## Crystals of two elements: locating a crystal by its mean nearest-neighbour distance

The aim is to find, among 9 crystals of two elements, one with a mean nearest-neighbour distance of 2.31 Å (tolerance 0.04 Å). Each candidate is calculated in turn with rSCAN in GPAW. Candidates with their known mean atomic mass:

```json
[
  {"candidate": "MgO (wurtzite)", "mean atomic mass (u)": 20.2},
  {"candidate": "CoSi2 (fluorite)", "mean atomic mass (u)": 38.4},
  {"candidate": "VGa2 (P6_422)", "mean atomic mass (u)": 63.5},
  {"candidate": "CsF (rock salt)", "mean atomic mass (u)": 76.0},
  {"candidate": "LaCu2 (P6/mmm)", "mean atomic mass (u)": 88.7},
  {"candidate": "ReC2 (P6_3/mmc)", "mean atomic mass (u)": 70.1},
  {"candidate": "SiC7 (P-43m)", "mean atomic mass (u)": 14.0},
  {"candidate": "In2Se (Pn-3m)", "mean atomic mass (u)": 102.9},
  {"candidate": "TaW (CsCl type)", "mean atomic mass (u)": 182.4}
]
```

Among crystals of two elements, a higher mean atomic mass has mostly gone with a larger mean nearest-neighbour distance in earlier results, so the search uses that.

The first run, for CsF, gives 3.00 Å. Too high. Moving to a lower mean atomic mass, I ran SiC7 (mean atomic mass 14.0 u) and got 1.63 Å. A straight line through the last two results puts the target at a mean atomic mass of about 44.8 u. The closest remaining candidate is CoSi2 (38.4 u), which gives 2.31 Å. This crystal meets the target within the tolerance. Total: three runs.